Question: which of 10 crystals of two elements reaches a longitudinal speed of sound of 3.8 km/s, to within 0.1 km/s? Candidates are run one after another with PBE+SOC in SIESTA. Here is the mean atomic mass of every candidate, known beforehand:

```
candidate    structure  mean atomic mass (u)
InN        zinc blende                    64
MgS        zinc blende                    28
InN           wurtzite                    64
BaSe         rock salt                   108
BaS          rock salt                    85
HfN          rock salt                    96
ZrN          rock salt                    53
BaO          rock salt                    77
CsF        zinc blende                    76
MgTe       zinc blende                    76
```

The choice is guided by earlier results for crystals of two elements, where the longitudinal speed of sound is mostly lower when the mean atomic mass is higher. A first calculation for HfN gives a longitudinal speed of sound of 5.7 km/s. That is too high, so next comes a crystal with a higher mean atomic mass: BaSe, at 108 u. It gives 3.7 km/s. This crystal is the one we were after, and the search ends.